# Tuning the volume per atom of Ti5AlRuC3 (R3m) by strain along [0001] under uniaxial stress

I need the strain along [0001] under uniaxial stress at which Ti5AlRuC3 (R3m) has a volume per atom of 12.23 Å³, with a tolerance of 0.01 Å³. To find it I ran LDA calculations in VASP 6.6.1 at several settings. For this check, calculations are possible at 0, +1, +2 and +3 % only, and I cannot add intermediate settings.

The first run, at +3 %, gives 12.30 Å³.
It is known that stretching a crystal usually gives it more volume. The value I have is too high, so I stepped to +1 % on the appropriate side and obtained 12.16 Å³.
From the last two runs, a linear estimate points to about +2.0 %, so I chose +2 % as the nearest available setting. It gives 12.23 Å³.
That is within tolerance, so I stopped there.